At which thickness of a film with (110) faces does NaNO2 (Imm2) reach an electron affinity of 2.63 eV, within 0.01 eV? This is answered with HSE06@PBE calculations in GPAW. The geometries used here come from an earlier relaxation with r2SCAN. Only the settings 6.1, 9.1, 12.1 and 15.2 Å are available for calculation.

At 6.1 Å, the first run yields 2.35 eV. A value that is too low at the end of the range leaves only one direction open. This was the case for the first run. The next run used 9.1 Å. The calculation gave 2.52 eV.

The direction was right, but the step was short. At 15.2 Å, further on, the result is 2.63 eV. The deviation from 2.63 eV is within the tolerance. In total, the search took three runs.